### A wanted transverse strain for Ba2TiNbO6 (P4/mmm): finding the right strain along [100] under uniaxial stress

A value of the strain along [100] under uniaxial stress is looked for at which the transverse strain of Ba2TiNbO6 (P4/mmm) lies within 0.050 % of 0.277 %. The calculations are done in VASP with PBE. It should be kept in mind that runs are possible at -2, -1, +1 and +2 % and at no other settings.

At +2 %, the first run gives −0.475 %. So far the result is too low. It is known that a crystal that is stretched in one direction usually shrinks across it. Accordingly, +1 % is tried next, and −0.242 % is obtained. The next setting is found with a straight line through the last two runs, which meets the target at about −1.2 %. At −1 %, the nearest setting available, a value of 0.254 % is obtained. The result is close enough to the target, 0.277 %, and no further runs are needed. In total, three runs were made.

In the following table, the runs are shown in the sequence in which they were made.

| strain (%) | transverse strain (%) |
|---|---|
| 2 | −0.475 |
| 1 | −0.242 |
| −1 | 0.254 |